At which thickness of a film with (001) faces does the minimum direct gap of LaBiO4 (C2/c) come to 1.185 eV, within 0.020 eV? This is determined with r2SCAN in the unnamed plane-wave code. Calculations are available for 4.1, 6.2, 8.3 and 10.3 Å only.

The first calculation, at 8.3 Å, results in 1.258 eV.

The value exceeds the target, but the direction of change cannot be told from a single run. A further run at 10.3 Å gives 1.180 eV. The target is thus met within the tolerance after two runs.